At which pressure does the lattice parameter a of Si3GeSn2C4 (R3m) reach 3.173 Å, within 0.002 Å? Calculations with optB88-vdW in CP2K answer this. Only the settings 0, 1.5, 3, 4.5 and 6 GPa are available for the runs, so the answer has to be one of these.

A first run is made at 3 GPa, and it gives 3.185 Å. It is known that pressure usually shortens the lattice parameters. Since the value so far is too high, this points the search toward 6 GPa, and that setting gives 3.163 Å.

From a straight line through the two latest points, the target should be near 4.6 GPa. At 4.5 GPa, the nearest possible setting, we get 3.174 Å. No more runs are needed, since this result is within the tolerance of the target.